AgBiSe2 (R-3m): finding the share of Se replaced by S that gives the wanted mean nearest-neighbour distance

Goal for AgBiSe2 (R-3m): find the share of Se replaced by S that gives a mean nearest-neighbour distance of 2.795 Å, to within 0.007 Å. Runs are done in the unnamed plane-wave code at the PBEsol level. Calculations are limited to 0, 12.5, 50, 75 and 100 %.

First run at 0 %: 2.843 Å. Too high on the first run, which already used an extreme setting. The remaining choices all lie on one side. Trying 12.5 %: 2.809 Å. Not yet at the target, though the trend is right. At 75 % the result is 2.755 Å. Since the target falls between 12.5 % and 75 %, the next run is at 50 %, between them: 2.773 Å. No setting meets the tolerance. The target of 2.795 Å lies between the results of 12.5 % and 50 %, which are neighbours, but neither is close enough. Closest is 12.5 %, at 2.809 Å. A straight line between the two results reaches the target at about 27 %.